Adjustment of biaxial strain in the (001) plane to meet a volume per atom specification for YZn (CsCl type)

The task is to locate the biaxial strain in the (001) plane at which YZn (CsCl type) reaches a volume per atom of 21.53 Å³, with a tolerance of 0.04 Å³. Calculations were done with PBEsol in Quantum ESPRESSO. Runs are available only at -2, -1, 0, +1 and +2 %.

Starting at +1 % yields 21.93 Å³.

The value so far is too high. Since stretching a crystal usually gives it more volume, the next run moves to 0 %, which gives 21.77 Å³.

The trend is right but the step was too small, so -1 % was tried next, giving 21.51 Å³.

Since this is within tolerance, the search ends after three runs.